Finding a crystal with a given work function among films with (001) faces that contain silicon

This search runs through 12 films with (001) faces that contain silicon, one calculation at a time, until one has a work function of 4.72 eV, within 0.04 eV. All calculations use PBEsol in VASP.

For each of the candidates, the mean nearest-neighbour distance is known from previous calculations:

```
candidate	crystal structure	film	mean nearest-neighbour distance (Å)
W2MoSi6(001)	C222	13.2 Å	2.4975
CoPdSi2(001)	P2_1	9.2 Å	2.3310
HfNi2Si(001)	Pmma	18.1 Å	2.4068
Si2C3(001)	–	8 Å, Si at the surface	1.6455
TiSiGe(001)	P2/c	4.2 Å	2.4838
Ni2PdSi3(001)	–	8 Å, Pd at the surface	2.2805
TaSi2(001)	I4/mmm	8.2 Å	2.5446
HfTa2Pt2Si4(001)	–	13 Å, Pt at the surface	2.6006
CaSi(001)	Cmcm	7.7 Å	2.7252
PdSi(001)	Pnma	9.1 Å	2.4153
Ni2SiGe(001)	P2_1	9.2 Å	2.2892
Ni3IrSi4(001)	–	11 Å, Ir at the surface	2.2781
```

For films with (001) faces that contain silicon, earlier results suggest a useful rule: where the mean nearest-neighbour distance is larger, the work function is mostly smaller. This helps decide which candidate to try.

The calculation for HfNi2Si(001), the first candidate, gives 4.12 eV. To bring the value up toward the target, we take Ni3IrSi4(001), with a smaller mean nearest-neighbour distance of 2.2781 Å. Its result is 4.74 eV. That result lies within the tolerance, which makes this crystal the one being sought. The search ends after two runs.